Finding the biaxial strain in the (110) plane at which InAgI2 (I4/mcm) reaches a target mean nearest-neighbour distance

To answer at which biaxial strain in the (110) plane the mean nearest-neighbour distance of InAgI2 (I4/mcm) reaches 3.0945 Å within 0.0008 Å, runs with MACE-MPA-0 in MACE are carried out. Within this work, runs are possible at -1, 0, +1 and +2 % and at no other settings.

With 0 % as the first setting, the result is 3.0924 Å.
It is known that stretching a crystal usually moves its atoms apart. With the present value too low, the next run therefore uses +2 %, which yields 3.1010 Å.
Choosing +1 %, which lies between 0 % and +2 %, where the target is bracketed, gives 3.0963 Å.
No setting reaches the target. The neighbouring settings 0 % and +1 % give results on either side of 3.0945 Å, but neither lies within the tolerance. The closer of the two is +1 %, with 3.0963 Å. A straight line between the two results reaches the target at about +0.5 %.